# Which strain along [111] under uniaxial stress gives Mg2Si (antifluorite) the wanted minimum direct gap

The minimum direct gap of Mg2Si (antifluorite) was to be brought to 2.371 eV, within 0.008 eV, by choosing the strain along [111] under uniaxial stress. Each run used GLLB-SC in GPAW 26.7.0. Before these calculations, the structures were relaxed with r2SCAN. Runs were possible only at 0, +0.8, +1.6 and +2.4 %.

Run 1 was made at 0 % and gave 2.526 eV.

Since the opening run sat at the edge of the available settings and came out too high, only one direction was left to search. +1.6 % followed and returned 2.443 eV.

A straight line through the two latest runs gave about +2.99 % for the target, so the next run was at +2.4 %, the closest available. It gave 2.366 eV.

This was close enough to 2.371 eV to end the search. In total it took three runs.

The table below records every run from this study in the order it was carried out.

```
strain (%),minimum direct gap (eV)
0,2.526
1.6,2.443
2.4,2.366
```